Which of 12 crystals that contain lithium has a Young's modulus of 60.54 GPa, within 8.00 GPa? We calculate the Young's modulus with MACE-MPA-0+D3(BJ) in MACE 0.3.16, one candidate at a time. From earlier calculations, the candidates have the following volumes per atom:

| candidate | structure | volume per atom (Å³) |
|---|---|---|
| NaLi2Sb | P6_3mc | 21.486 |
| LiGaS2 | Pmn2_1 | 19.662 |
| LiScNbAlO6 | Pm | 12.345 |
| LiTaNbAgO6 | R3 | 11.697 |
| NaCa2LiSi2H2O8 | P1 | 11.324 |
| Li2SnS3 | Cmc2_1 | 21.264 |
| CsLiTa2O6 | Fm-3m | 13.180 |
| LiInS2 | R-3m | 18.102 |
| Li2NbSbO6 | R-3 | 10.721 |
| Li2GeS3 | Cmc2_1 | 19.719 |
| NaLiCr2F8 | Immm | 12.282 |
| Li6AsPO8 | Pm | 10.148 |

In crystals that contain lithium, a larger volume per atom usually comes with a lower Young's modulus, according to earlier results. The search relies on this.

We start with Li2SnS3. Its Young's modulus comes out as 40.69 GPa.

That is too low, so the next candidate has a smaller volume per atom: Li2GeS3, at 19.719 Å³. It gives 41.50 GPa.

Since the value is too low, we choose LiInS2, whose volume per atom is smaller at 18.102 Å³. Its result is 104.19 GPa.

From a straight line through the last two points, the target falls at a volume per atom of about 19.228 Å³. We take LiGaS2 (19.662 Å³), the nearest one left, and get 55.14 GPa.

This crystal meets the target of 60.54 GPa. The search ends after four runs.